Here is the search for a density of 14.559 g/cm³, within 0.400 g/cm³, among 13 crystals that contain cobalt. Each candidate was calculated in turn with PET-OMat-S in UPET 0.3.1.

Here are the known values of the mean atomic mass for all the candidates.

| candidate | structure | mean atomic mass (u) |
|---|---|---|
| TiCoPd3Si10 | R3m | 47 |
| CoIr | P4/nmm | 126 |
| KCoO4 | I4_1/a | 27 |
| TiCoRuW | P4mm | 98 |
| CoNiPtRu | Pmm2 | 103 |
| InCoCu2 | P4mm | 75 |
| Co2NiIrGe4 | P4/mmm | 82 |
| Ta2Co3Mo3 | Amm2 | 103 |
| CoIrRu | P3m1 | 117 |
| Co2Ni2Pt | R-3m | 86 |
| AlCoGe | P4/nmm | 53 |
| CoSi | zinc blende | 44 |
| Al8Co3Ni4Rh | P4/mmm | 46 |

Earlier results for crystals that contain cobalt show that those with a higher mean atomic mass mostly have a higher density as well, so I used that to guide the choice.

First up was TiCoRuW, with a result of 11.602 g/cm³. Too low, so I picked CoIrRu, whose mean atomic mass of 117 u is higher. Its result was 14.774 g/cm³. That puts it within the tolerance, so I stopped the search with this crystal.